The question was at which pressure the minimum direct gap of CsAu (CsCl type) reached 0.988 eV, within 0.050 eV. I answered it with calculations using PBEsol in Quantum ESPRESSO 7.5. I was limited to runs at 0, 2, 4 and 8 GPa, so no intermediate settings were tried.

The first run, at 8 GPa, gave 0.401 eV. The result from the first run, made at an end setting, was too low. Because no setting existed past that end, the search could only continue in one direction, and 4 GPa gave 0.754 eV. From a linear estimate based on the last two runs, the target lay at about 1.3 GPa. I used 2 GPa, the nearest setting available, and got 0.990 eV. Since that was close enough to 0.988 eV, no further runs were needed.